### Finding a target formation energy among crystals that contain magnesium

This entry follows a search among 11 crystals that contain magnesium for a formation energy of -2.78 eV/atom, to within 0.09 eV/atom. Each candidate was calculated in turn with PBEsol in VASP.

For reference, here is the volume per atom of every candidate, taken from previous calculations.

| candidate | structure | volume per atom (Å³) |
|---|---|---|
| CaMgZnO3 | P3m1 | 13.565 |
| Mg4Ga2O7 | P6_3/mmc | 11.243 |
| Mg3HgSe2S2 | Cmm2 | 24.933 |
| Mg2Re2O7 | Fd-3m | 11.401 |
| Y3Mg2Sn | P-3m1 | 25.752 |
| MgSiO3 | Pnma | 8.188 |
| Mg2Cd2SeS3 | Amm2 | 24.451 |
| MgNb2O5 | Cmcm | 12.290 |
| Mg2CdHg3Te6 | C2 | 34.117 |
| Mg4GaBi | R-3m | 24.749 |
| MgCd2CoO4 | R3m | 13.737 |

Earlier data on crystals that contain magnesium point the way here. Those with a larger volume per atom mostly show a higher formation energy. First in line is Mg2CdHg3Te6. Its formation energy is -0.40 eV/atom. That is too high, so a crystal with a smaller volume per atom comes next: CaMgZnO3, with a volume per atom of 13.565 Å³. It gives -2.28 eV/atom. Above the target, so the search turns to a smaller volume per atom. For MgSiO3, with a volume per atom of 8.188 Å³, the result is -2.79 eV/atom. This crystal is the one we were looking for, so the search stops here.